**Finding a crystal with a given work function among films with (100) faces that contain tungsten**

The task is to find, among 10 films with (100) faces that contain tungsten, one with a work function of 3.851 eV, within 0.050 eV. Candidates are calculated one after another with PBE in Quantum ESPRESSO. The following table collects the mean nearest-neighbour distance of the candidates, as obtained in earlier calculations.

```
candidate       crystal structure                     film  mean nearest-neighbour distance (Å)
TaWN2(100)                   Imm2                    8.8 Å                                2.140
TaWSi2Ge2(100)                  –   8 Å, Ge at the surface                                2.609
WSi2(100)                  I4/mmm                    4.8 Å                                2.559
TaW2Mo2(100)                    –  13 Å, Ta at the surface                                2.703
Pt3W(100)                  I4/mmm                    7.8 Å                                2.648
VWN2(100)                    Imm2                    7.1 Å                                2.053
WMo(100)                     Cmmm                    9.5 Å                                2.661
WSiGe(100)                   I4mm                    4.9 Å                                2.524
NbW(100)                     Cmmm                    9.7 Å                                2.719
WMoSi4(100)                  C2/m                    7.9 Å                                2.547
```

Among films with (100) faces that contain tungsten, a larger mean nearest-neighbour distance has mostly gone with a smaller work function in earlier results. This guides which candidate to try next.

First, WMoSi4(100) is calculated, with a result of 4.479 eV. Because the last result is too high, the next choice is NbW(100), a crystal with a larger mean nearest-neighbour distance (2.719 Å). It gives 3.851 eV. The result is within the tolerance, so this is the crystal we were looking for.